**Search for a target band gap among crystals of space group R3m that contain oxygen**

The question is which of 8 crystals of space group R3m that contain oxygen has a band gap of 2.1 eV, within 0.1 eV. The band gap is calculated with PW91 in VASP 6.6.1, one candidate at a time. All calculations start from geometries that had been relaxed with PBE.

Each candidate's mean atomic mass, which is known in advance, appears in the following table.

| candidate | mean atomic mass (u) |
|---|---|
| CaSnO2 | 47.70 |
| SnPbO2 | 89.48 |
| ZnCdO2 | 52.45 |
| SrZrO3 | 45.37 |
| ScAlCdO4 | 35.48 |
| Na2Nb2Te3O3 | 66.26 |
| SrSnO2 | 59.58 |
| BaSnO2 | 72.01 |

For crystals of space group R3m that contain oxygen, earlier calculations indicate that the band gap is mostly smaller where the mean atomic mass is higher. The search made use of this. A calculation for SrSnO2, the first candidate, yields 1.9 eV. Since the value falls short of the target, the next candidate is ZnCdO2, whose mean atomic mass is lower at 52.45 u. Its result is 0.0 eV. With ZnCdO2, the result moved away from the target despite the rule of thumb, a sign that the mean atomic mass does not account for everything. As the value is below the target, ScAlCdO4 is chosen next for its lower mean atomic mass of 35.48 u, and it gives 2.1 eV. This crystal is therefore the one that was sought, and the search ended there.